Calculations with PBEsol in GPAW are used to find a suitable biaxial strain in the (001) plane for Cu5PtSn6 (C2/m). The target is a mean nearest-neighbour distance of 2.598 Å. The tolerance is 0.001 Å. The available settings are limited to 0, +1, +2 and +3 %.

The search starts at 0 %. The result is 2.582 Å. The current value is too low. It is known that stretching a crystal usually moves its atoms apart. The search therefore moves to +1 %, which gives 2.590 Å. The last two results define a straight line. This line meets the target at about +2.0 %. The next run uses the nearest setting, +2 %, and gives 2.598 Å. The target of 2.598 Å is reached within the tolerance. The search stops after three runs.